The search covers 9 crystals that contain carbon. Its aim is a formation energy of 0.3607 eV/atom, within 0.0800 eV/atom. Each step is one calculation with PBEsol in Quantum ESPRESSO 7.5. The mean nearest-neighbour distance of every candidate is known from earlier calculations. It is listed below.

```
candidate           mean nearest-neighbour distance (Å)
Pb2CO6 (C2)                                      1.7318
Zr3Ta4C7 (R3m)                                   2.2498
HgSe2C2 (Pc)                                     1.7185
Ti4Ga2CN (P-3m1)                                 2.2508
Si4Ge2SnC3 (I-4m2)                               2.0671
Ru2C3 (P6_3/mmc)                                 1.8642
Zr5C2N3 (R-3m)                                   2.2835
Sc3InC (Pm-3m)                                   2.4371
Hf3C2N (I4/mmm)                                  2.2772
```

For crystals that contain carbon, the mean nearest-neighbour distance and the formation energy tend to move in opposite directions. A larger mean nearest-neighbour distance usually means a lower formation energy. The search uses this pattern.

The first candidate is Zr3Ta4C7. Its formation energy comes out as -0.8151 eV/atom. The result falls short. Next comes Ru2C3, with a smaller mean nearest-neighbour distance of 1.8642 Å. The calculation gives 0.5110 eV/atom. The target is lower. Hence Si4Ge2SnC3 is tried, whose mean nearest-neighbour distance is larger at 2.0671 Å. Its value is 0.3755 eV/atom. This is the crystal sought. The search stops after three runs.